A target band gap among crystals that contain selenium

The question: which of 13 crystals that contain selenium has a band gap of 3.12 eV, within 0.10 eV? The band gap is calculated with WC in GPAW 26.7.0, one candidate at a time. The atomic positions and cells had already been relaxed with LDA. The candidates and their known mean atomic mass:

| candidate | mean atomic mass (u) |
|---|---|
| Zn2TeSe (P3m1) | 84.33 |
| Mg6ZnCdSe8 (Cmmm) | 59.71 |
| ZnCd3Te3Se (R3m) | 108.05 |
| Li4TeSeO6 (P1) | 27.53 |
| ZnCd3Te2Se2 (Cmm2) | 101.97 |
| Li2SeO3 (Cc) | 23.47 |
| Cs4WSeO6 (P3) | 74.20 |
| HgPbSeS (P3m1) | 129.71 |
| ZnCd3Se4 (P-43m) | 89.81 |
| Zn2Hg2Te2SeS (Pmm2) | 112.27 |
| Ag2Se (Cmcm) | 98.24 |
| ZnCd3TeSe3 (R3m) | 95.89 |
| CdHg3Pb2Se3S3 (P31m) | 121.81 |

The trend holds within crystals that contain selenium. Earlier results link a higher mean atomic mass to a smaller band gap in most cases. So the mean atomic mass guides the choice. The first candidate is Mg6ZnCdSe8. Its band gap comes out as 0.29 eV. We are below the target. We pick a crystal with a lower mean atomic mass. That is Li2SeO3, with 23.47 u, and it gives 3.63 eV. Drawing a straight line through the last two results gives about 29.00 u for the mean atomic mass. Of those left, Li4TeSeO6 (27.53 u) is nearest: 3.14 eV. The target was 3.12 eV. This crystal meets it, so the search stops here.